This search looks for the pressure that brings the elastic constant C44 of LiZnP (half-Heusler) to 79.53 GPa, to within 1.00 GPa, using PBEsol in VASP 6.6.1. Runs are available at 0, 3, 6 and 12 GPa and at no other settings.

The search begins at 0 GPa, where the result is 59.57 GPa. The search began at the edge of the range, where the result turned out too low. That narrowed the options to settings on one side only, and the following run, with 3 GPa, gives 66.35 GPa. A linear estimate from the last two runs points to roughly 8.8 GPa, so the next run uses the nearest available setting, 6 GPa, and yields 71.56 GPa. A straight line through the last two runs reaches the target at about 10.6 GPa. The nearest available setting is 12 GPa, which gives 78.87 GPa. That falls inside the tolerance, which brings the search to a close.